**In-plane stress of TaNbAsP (Pc) as a function of biaxial strain in the (010) plane**

Goal: find the biaxial strain in the (010) plane at which the in-plane stress of TaNbAsP (Pc) reaches -5.31 GPa, within 0.80 GPa. Calculations with PBE in VASP are used to answer this. We can run at -1.6, -0.8, +0.8 and +1.6 %, with nothing in between.

A first run is made at +0.8 % and gives 3.21 GPa. With the value too high and the fact that more stretching needs more tensile stress, -0.8 % is the next setting to run. It yields -3.51 GPa.

A straight line through the last two runs reaches the target near -1.23 %. The nearest available setting is -1.6 %, which gives -7.32 GPa. Between the neighbouring settings -1.6 % and -0.8 % the result passes -5.31 GPa, but neither run lands within tolerance. Best available is -0.8 % (-3.51 GPa). Interpolating linearly gives about -1.18 %.